**Matching the density of states near the Fermi level of NiPtSi (half-Heusler) to a target by changing the pressure**

Calculations with revPBE in GPAW 26.7.0 are used to find at which pressure the density of states near the Fermi level of NiPtSi (half-Heusler) comes to 0.621 states/eV per atom, within 0.004 states/eV per atom. Only the settings 0, 5, 10, 15 and 20 GPa can be used.

The first run, at 0 GPa, gives 0.649 states/eV per atom. The starting setting was at the edge of the range, and its value is too high. So the search can only move one way. Next is 5 GPa, with a result of 0.623 states/eV per atom. This lies within the tolerance. The search stops here, after two runs.